The aim is to find the thickness of a film with (10-10) faces that brings the mean nearest-neighbour distance of Mg2SnS3 (P-3m1) to 2.45 Å, within 0.01 Å. We answer this with PET-OMat-S in UPET 0.3.1. The available settings are limited to 6.6, 9.8, 13.1 and 16.4 Å.

The first run, at 9.8 Å, gives 2.50 Å.

Since one run alone does not reveal the direction and the value is too high, we try 16.4 Å next and obtain 2.55 Å.

Reversing direction, we calculate at 6.6 Å and find 2.45 Å.

The result meets the target of 2.45 Å within the tolerance, so the search stops after three runs.